Goal: among 13 films that contain iridium, find one with a surface energy of 2.144 J/m², within 0.080 J/m². Surface energy is calculated one candidate at a time with PBEsol in Quantum ESPRESSO. Earlier calculations supply mean nearest-neighbour distance for all candidates, listed below.

| candidate | crystal structure | film | mean nearest-neighbour distance (Å) |
|---|---|---|---|
| IrSi2(111) | fluorite | 6.6 Å | 2.402 |
| Zr2Ir(101) | I4/mcm | 6.4 Å | 2.652 |
| IrSi(001) | Pnma | 12.5 Å | 2.391 |
| IrO2(001) | I4_1/amd | 7.2 Å | 1.965 |
| IrRu2(0001) | CdI2 type | 13.2 Å | 2.635 |
| Na4IrO4(001) | I4/m | 9.4 Å | 2.078 |
| ScIr3(111) | Cu3Au type | 11.2 Å | 2.707 |
| PtIrSi2(010) | P2_1/m | 7.1 Å | 2.342 |
| PtIrSiGe(010) | P2_1/m | 7.2 Å | 2.374 |
| AlIr(110) | CsCl type | 8.5 Å | 2.541 |
| Al4Cu5Ir(010) | C2/m | 4.0 Å | 2.434 |
| RhIr3(100) | I4/mmm | 5.7 Å | 2.631 |
| Pd2RhIr(010) | C2/m | 5.4 Å | 2.561 |

Among films that contain iridium, earlier results link a larger mean nearest-neighbour distance to a higher surface energy in most cases. The search uses this to pick the next candidate. IrRu2(0001) is run first and gives 3.225 J/m². Result too high. Next candidate PtIrSi2(010), mean nearest-neighbour distance 2.342 Å, smaller than before. Result 2.178 J/m². This crystal meets the target within tolerance. The search stops here.